# Which of the crystals of space group R-3m that contain magnesium has the transverse speed of sound we want?

We search 10 crystals of space group R-3m that contain magnesium for one with a transverse speed of sound of 3.214 km/s, allowing 0.100 km/s either way. Each candidate is calculated on its own, with PET-OMat-S in UPET. Before we start, the table shows the known mean atomic mass of every candidate.

```
candidate	mean atomic mass (u)
Mg	24
LaMg2Pd9	95
MgGeN2	31
La2Mg17	36
MgSnTe2	100
Y4MgScIr2	101
Ca3LiMgB3N6	19
Y4MgScRu2	78
Y4MgScRh2	79
MgSnN2	43
```

Earlier results for crystals of space group R-3m that contain magnesium show that those with a higher mean atomic mass mostly have a lower transverse speed of sound. We use this to guide our choice. We begin with MgSnTe2, and the result is 2.055 km/s. To bring the value up, we go to a crystal with a lower mean atomic mass: Y4MgScRu2, at 78 u. This gives 1.414 km/s. This time the rule of thumb did not work: the result for Y4MgScRu2 moved away from the target. Other things besides the mean atomic mass matter, and the search goes on. We are below the target, which points to a lower mean atomic mass. The next candidate is La2Mg17, with a mean atomic mass of 36 u, and it gives 3.161 km/s. This crystal meets the target of 3.214 km/s, so no more candidates need to be checked. In total the search took three runs.